## Band gap of MgZnSe2 (P3m1) as a function of strain along [0001] under uniaxial stress

This search varies the strain along [0001] under uniaxial stress for MgZnSe2 (P3m1). The target is a band gap of 1.53 eV, give or take 0.01 eV. The calculations use PBEsol in VASP. Calculations can be done for 0, +1.5, +3 and +4.5 % and for no other setting.

We start at 0 %. The result is 1.58 eV.
The first run sat at the edge of the available settings. Its value came out too high. All remaining candidates lie on one side, and +3 % is next. It yields 1.46 eV.
A straight line through the last two runs reaches the target at about +1.2 %. The nearest available setting is +1.5 %. It gives 1.53 eV.
This is within the tolerance of the target, 1.53 eV. The search ends here, after three runs.